Finding the share of In replaced by Ga at which InSe (single layer) reaches a target film height

The film height of InSe (single layer) is to reach 4.780 Å, within 0.030 Å, by a suitable choice of share of In replaced by Ga. Calculations with PBEsol in the unnamed plane-wave code find it. We may compute the crystal at 0, 16.7, 50, 83.3 and 100 % and at no other setting.

We begin at 0 % and obtain 5.340 Å. Too high already at the end setting: this leaves only the settings on one side. Trying 16.7 % next gives 5.245 Å. A straight line through the last two runs reaches the target at about 98 %. The nearest available setting is 100 %, which gives 4.777 Å. Close enough to 4.780 Å, within the tolerance. Done.